# Which of the crystals that contain manganese has the wanted Fermi velocity

The search covers 15 crystals that contain manganese and seeks a Fermi velocity of 6.26 ×10⁵ m/s, within 0.20 ×10⁵ m/s. Each step is one PBE calculation in CP2K 2026.2. The crystal structures were relaxed beforehand with PBEsol. For all candidates, the mean atomic mass is already available:

```
candidate  structure  mean atomic mass (u)
MnInNiPt       F-43m                   106
MnFeNiPt        P4mm                    91
MnWSi2          Amm2                    74
MnAgPtPb       F-43m                   141
NbMnInCo       F-43m                    80
MnGa2Co       P4/mmm                    63
MnAu2         I4/mmm                   150
NbMnTlCo       F-43m                   103
MnFe2Co         Immm                    56
MnCrSbP         P3m1                    65
MnGaPt2      Heusler                   129
MnAgO2          R-3m                    49
MnRu2Ge      Heusler                    82
MnCrTe2        P-3m1                    91
MnSe       NiAs type                    67
```

In earlier results for crystals that contain manganese, mean atomic masses and Fermi velocities mostly rise together. A higher mean atomic mass thus suggests a higher Fermi velocity.

1. Starting with MnCrSbP, the calculation gives 3.53 ×10⁵ m/s.
2. Since the value is too low, the next candidate has a higher mean atomic mass: MnInNiPt, with 106 u. Result: 5.46 ×10⁵ m/s.
3. Linear estimate from the last two results: mean atomic mass about 123 u. The nearest remaining candidate, MnGaPt2 at 129 u, gives 6.39 ×10⁵ m/s.

This crystal meets the target 6.26 ×10⁵ m/s, and the search ends.